Using PET-OMat-S in UPET 0.3.1, we searched for the biaxial strain in the (0001) plane at which the volume per atom of ZrWN2 (P-6) came to 11.376 Å³, within 0.030 Å³. For this question, the available settings were -3, -2, -1 and 0 %, and each run used one of these values.

I started at −2 %, which gave 11.554 Å³.

At this point the value was too high. From physics, stretching a crystal usually gives it more volume. Following this, −3 % was run next and gave 11.392 Å³.

As this was close enough to 11.376 Å³, the search was finished.